We search among 10 indium-doped crystals for one with a maximum gap near the Fermi level of 2.57 eV. A difference of 0.10 eV is allowed. Each candidate is calculated in turn with GFN1-xTB in tblite.

Earlier calculations give the change in volume per atom of each candidate. The table below lists them.

```json
[
  {"candidate": "WMoS4", "crystal structure": "P-6m2", "defect": "In-doped, +3% biaxial strain in the (0001) plane, cell of 24 atoms", "change in volume (%)": -1.7},
  {"candidate": "SiGe2C3", "crystal structure": "Cm", "defect": "In-doped, cell of 36 atoms", "change in volume (%)": 0.6},
  {"candidate": "Si2GeN4", "crystal structure": "Pm", "defect": "In-doped, cell of 28 atoms", "change in volume (%)": 3.2},
  {"candidate": "Si", "crystal structure": "I4_1/amd", "defect": "In-doped, +1% biaxial strain in the (001) plane, cell of 54 atoms", "change in volume (%)": 0.5},
  {"candidate": "BAs", "crystal structure": "zinc blende", "defect": "In-doped, cell of 54 atoms", "change in volume (%)": 3.2},
  {"candidate": "BN", "crystal structure": "wurtzite", "defect": "In-doped, cell of 72 atoms", "change in volume (%)": 4.0},
  {"candidate": "GeC", "crystal structure": "R3m", "defect": "In-doped, cell of 30 atoms", "change in volume (%)": 0.9},
  {"candidate": "Si3SnC4", "crystal structure": "R3m", "defect": "In-doped, cell of 32 atoms", "change in volume (%)": 0.7},
  {"candidate": "Si7SnC8", "crystal structure": "F-43m", "defect": "In-doped, cell of 32 atoms", "change in volume (%)": 2.0},
  {"candidate": "Si5SnC6", "crystal structure": "Cm", "defect": "In-doped, cell of 36 atoms", "change in volume (%)": 1.7}
]
```

We choose the next candidate with a rule from earlier results. For indium-doped crystals, the maximum gap near the Fermi level is mostly larger when the change in volume per atom is larger.

1. The search begins with In-doped Si3SnC4, which gives 1.45 eV.
2. The result is too low. A crystal with a larger change in volume per atom should help. We choose In-doped Si5SnC6, at 1.7 %, and get 2.55 eV.

This crystal meets the target of 2.57 eV. The search ends after two runs.